The question here is at which pressure the lattice parameter c of Hf2WMo3N6 (P3m1) reaches 17.092 Å, within 0.003 Å. Calculations with PBEsol in VASP are used to answer it. The available settings are limited to 0, 1.5, 3, 4.5 and 6 GPa, and no runs are possible between or beyond them.

A first run at 0 GPa gives 17.128 Å. With the result too high, the choice of the next setting follows from the fact that pressure usually shortens the lattice parameters. Running 3 GPa gives 17.093 Å. This meets the tolerance, and no further runs are needed.